Using VASP with PBE, we search for the biaxial strain in the (0001) plane that brings the mean nearest-neighbour distance of ScGaAu (P6_3mc) to 2.7266 Å within 0.0030 Å. Only the settings -1.6, -0.8, 0, +0.8 and +1.6 % are admissible for the calculations.

The first run, at 0 %, gives 2.7104 Å.

+1.6 % is chosen next because the value is too low and stretching a crystal usually moves its atoms apart. This run gives 2.7459 Å.

Drawing a straight line through the last two results points to about +0.73 %. The run at +0.8 %, closest to this, gives 2.7277 Å.

The search is complete after three runs, since this value matches the target within the tolerance.